The aim was to find the biaxial strain in the (110) plane at which ZnCu2GeSe4 (I-42m) attained a volume per atom of 22.38 Å³ within 0.03 Å³. Calculations were performed with PBE0-1/3 in the unnamed plane-wave code. Only the settings 0, +0.75, +1.5 and +2.25 % were available for the calculations.

The search began at 0 %, which gave 21.96 Å³.

Because stretching a crystal usually gives it more volume and the last result was too low, the search proceeded to +1.5 %. This run gave 22.39 Å³. With this value within the tolerance, the search ended.